# Choice of a crystal with a prescribed minimum optical phonon frequency from crystals that contain copper

This section looks among 14 crystals that contain copper for one whose minimum optical phonon frequency lies within 4.00 cm⁻¹ of 109.67 cm⁻¹. Each candidate was calculated in turn with PBEsol in VASP 6.6.1. I list below the volume per atom of the candidates, as known from earlier calculations.

| candidate | volume per atom (Å³) |
|---|---|
| CuAg5Sn2 (Pmm2) | 17.5 |
| TiCoCu2 (P4mm) | 12.1 |
| Li2CuSn (F-43m) | 15.0 |
| CoCu3 (Pmm2) | 11.1 |
| Cu2Sb (P4/nmm) | 15.8 |
| CaCuH3 (cubic perovskite) | 9.1 |
| Zn2CuAu (Heusler) | 14.0 |
| Cu4AgSn (F-43m) | 13.9 |
| LiLuCu2 (Heusler) | 16.1 |
| NbCu2Pt (P4/mmm) | 14.1 |
| CoCu3 (Cu3Au type) | 11.1 |
| GaCuSiSe4 (I-4) | 22.6 |
| Mg2AlCuS4 (I-42m) | 20.2 |
| InCu2Ag (F-43m) | 15.2 |

In earlier results for crystals that contain copper, those with a larger volume per atom mostly had a lower minimum optical phonon frequency. I relied on this when choosing the next candidate.

I began with LiLuCu2, which gave 91.49 cm⁻¹. This is too low, so I turned to a crystal with a smaller volume per atom: NbCu2Pt, whose volume per atom is 14.1 Å³. It gave 83.66 cm⁻¹. Contrary to the rule, NbCu2Pt took the value further from the target, which shows that the volume per atom alone does not decide. With the result too low, a smaller volume per atom was called for, and CoCu3 (Pmm2) (11.1 Å³) came next, giving 107.96 cm⁻¹. Its value matches the target of 109.67 cm⁻¹ within the tolerance, so this is the crystal I was looking for.